We looked for the biaxial strain in its plane that brings the effective electron mass of ZrSeS (single layer) to 0.36 mₑ, with a tolerance of 0.01 mₑ, using PBEsol in GPAW. Only the settings -1.5, 0, +1.5 and +3 % were possible for the runs.

The run at 0 % comes out at 0.39 mₑ. The value is above the target, but from a single run we do not know in which direction to move. A second run at -1.5 % gives 0.34 mₑ. Neither -1.5 % nor 0 % gets within the tolerance of the target, even though 0.36 mₑ lies between their results and no setting lies between them. The best we have is -1.5 % at 0.34 mₑ. Interpolating linearly gives an estimate of about -0.9 %.